Calculations with LDA in VASP are carried out on 14 crystals that contain tantalum, one at a time, to find one with a density of 21.3 g/cm³, within 0.4 g/cm³. The known values of mean atomic mass for the candidates are given below.

<table>
<tr><th>candidate</th><th>structure</th><th>mean atomic mass (u)</th></tr>
<tr><td>Ta2H</td><td>P-4m2</td><td>121.0</td></tr>
<tr><td>TaRh3</td><td>Cu3Au type</td><td>122.4</td></tr>
<tr><td>TaN</td><td>zinc blende</td><td>97.5</td></tr>
<tr><td>TaOs3</td><td>Cu3Au type</td><td>187.9</td></tr>
<tr><td>Ta2Si</td><td>I4/mcm</td><td>130.0</td></tr>
<tr><td>TaGe2</td><td>P6_222</td><td>108.7</td></tr>
<tr><td>Ti3Ta</td><td>Fm-3m</td><td>81.1</td></tr>
<tr><td>HfTaN2</td><td>R-3m</td><td>96.9</td></tr>
<tr><td>KTaO3</td><td>cubic perovskite</td><td>53.6</td></tr>
<tr><td>Li3TaO4</td><td>I4/mmm</td><td>33.2</td></tr>
<tr><td>TaO2</td><td>P4_2/mnm</td><td>71.0</td></tr>
<tr><td>TaN</td><td>NiAs type</td><td>97.5</td></tr>
<tr><td>Ta2O5</td><td>Pmmm</td><td>63.1</td></tr>
<tr><td>TaSb</td><td>rock salt</td><td>151.4</td></tr>
</table>

Earlier results for crystals that contain tantalum show that those with a higher mean atomic mass mostly have a higher density. This relation is used to guide the choice of candidates. The first candidate is TaSb, whose density comes out as 11.8 g/cm³. This is too low, so a crystal with a higher mean atomic mass is chosen next: TaOs3, with a mean atomic mass of 187.9 u. It gives 21.5 g/cm³. This is the crystal that was sought, and the search concludes here.